**Adjustment of pressure toward a set maximum zone-centre phonon frequency without LO shift for NbS2 (P6_3/mmc)**

At which pressure does the maximum zone-centre phonon frequency without LO shift of NbS2 (P6_3/mmc) come to 408.0 cm⁻¹, within 1.0 cm⁻¹? This was answered with PBE+D3(BJ) calculations in VASP. Runs were possible only at 0, 2, 4, 6 and 8 GPa.

A first calculation at 0 GPa returned 399.0 cm⁻¹. An initial value below the target, obtained at the limit of the range, left settings on only one side to try. Next was 2 GPa: 407.3 cm⁻¹. This was close enough to 408.0 cm⁻¹ to end the search. In total it took two runs.